**Data for Sr2VInO6 (Fm-3m): mean nearest-neighbour distance against shear strain between [110] and [001]**

For Sr2VInO6 (Fm-3m), the shear strain between [110] and [001] is to be found at which the mean nearest-neighbour distance equals 2.0717 Å to within 0.0005 Å. The question is answered by calculations with PBEsol, using VASP 6.6.1. No settings other than 0, +0.75, +1.5 and +2.25 % were considered in the calculations.

The first run, at 0 %, gives 2.0790 Å.
The extreme setting used first gave too high a value. Consequently, only the settings on one side were left to be tried, and the run with +0.75 % followed, yielding 2.0761 Å.
The last step went the right way but not far enough, so +1.5 %, further on, is taken next. It gives 2.0734 Å.
The target is estimated at about +1.97 % by a straight line through the two latest runs. The nearest setting that can be used is +2.25 %, and it gives 2.0707 Å.
Although 2.0717 Å is bracketed by the results for +1.5 % and +2.25 %, which are neighbouring settings, neither result is close enough to it. No finer setting is available. The best result is 2.0707 Å, for +2.25 %, and linear interpolation puts the target at about +1.97 %.